Here is the question. Which of these 11 crystals of space group P4/nmm has an elastic constant C13 of 85 GPa, within 5 GPa? We calculate the elastic constant C13 one candidate at a time, with PBEsol in VASP 6.6.1.

Earlier calculations already give the volume per atom for each candidate. The table shows them.

| candidate | volume per atom (Å³) |
|---|---|
| Na2GaH4ClO4 | 12.054 |
| TaSiBi | 19.161 |
| SrHCl | 18.853 |
| SrZnNF | 14.013 |
| HfAu | 18.740 |
| YScN2 | 12.846 |
| NiPd | 12.559 |
| CsLiSe | 28.008 |
| KLiTe | 29.119 |
| YTiGa | 20.932 |
| CaMgSi | 22.832 |

We can lean on earlier results for crystals of space group P4/nmm. In those, the elastic constant C13 is mostly lower where the volume per atom is larger. So we pick candidates with that in mind.

We calculate SrHCl first and get 31 GPa. The result is too low, so the next volume per atom should be smaller. YScN2 has 12.846 Å³. It gives 89 GPa. That is close enough to the target. This crystal is the one, and it took two runs to find.